Films with (010) faces that contain oxygen: crystal with a given electron affinity

Of 8 films with (010) faces that contain oxygen, one with an electron affinity of 1.74 eV, within 0.20 eV, is sought. Each candidate is calculated in turn with revPBE in GPAW. Structures: relaxed with PBE before these calculations.

Band gap of the candidates, from earlier calculations:

| candidate | crystal structure | film | band gap (eV) |
|---|---|---|---|
| Zr2HfO6(010) | – | 8 Å, Hf at the surface | 1.9 |
| ZrO2(010) | P2_1/c | 5.2 Å | 2.2 |
| Ta2O5(010) | Pmmn | 13.1 Å | 0.9 |
| Zr2SnO6(010) | – | 8 Å, Sn at the surface | 1.7 |
| TiSiO4(010) | Cmmm | 12.7 Å | 1.2 |
| Zr2TiO6(010) | – | 8 Å, Ti at the surface | 2.3 |
| TiGeO4(010) | Cmmm | 16.3 Å | 1.1 |
| ZrTiO4(010) | P2_12_12 | 10.3 Å | 2.8 |

Earlier results for films with (010) faces that contain oxygen show that those with a larger band gap mostly have a smaller electron affinity. This guides the choice among the candidates. The first candidate is Ta2O5(010). Its electron affinity: 4.59 eV. Too high. Next candidate, larger in band gap: Zr2HfO6(010) (1.9 eV), with 1.75 eV. The target is 1.74 eV, and this crystal meets it. Total: two runs.